### Share of Co replaced by Rh as a handle on the c-axis product of resistivity and mean free path of AlCo (CsCl type)

The goal is to find the share of Co replaced by Rh at which the c-axis product of resistivity and mean free path for AlCo (CsCl type) comes to 16.94 ×10⁻¹⁶ Ω m², within 0.03 ×10⁻¹⁶ Ω m². I ran PBE calculations in VASP at several settings. The calculations can only be done at 0, 33.3, 66.7 and 100 %. Any answer has to come from that set.

I started at 0 % and got 17.59 ×10⁻¹⁶ Ω m². Since the first run used an extreme setting and its value was too high, the search can only move one way from there. The next run, with 33.3 %, gave 17.48 ×10⁻¹⁶ Ω m².

Still not there, though the change went the right way. The next run, at 100 %, gives 16.93 ×10⁻¹⁶ Ω m². That sits within the tolerance of the target, so no further runs are needed. Total: three runs.